Finding the biaxial strain in its plane that gives Ga2SeS (single layer) a chosen band gap

The task: find the biaxial strain in its plane at which Ga2SeS (single layer) has a band gap of 1.782 eV, to within 0.040 eV. We compute with vdW-DF-cx in VASP. Before these calculations, PBE relaxes the crystal structures. Runs are possible at 0, +1, +2 and +4 %, and at no other setting.

The first run, at 0 %, gives 1.978 eV. We start at the end of the available settings, and the value comes out too high. The remaining settings all lie on one side, so we take +1 % next and find 1.780 eV. The run at +1 % gives 1.780 eV and meets the target. If we interpolate between the runs, the value reaches exactly 1.782 eV at about +0.99 %.